This section determines the pressure at which the band gap of NaLaHf2O6 (P4/mmm) reaches 3.61 eV, within 0.01 eV. The answer is obtained from PBEsol calculations in Quantum ESPRESSO. The available runs are restricted to the settings 0, 3, 6 and 9 GPa.

Starting at 6 GPa, the calculation returns 3.69 eV. The result lies above the target. To establish the direction, a second calculation is carried out at 0 GPa, which yields 3.61 eV. The result agrees with the target of 3.61 eV within the tolerance, so no further run is needed.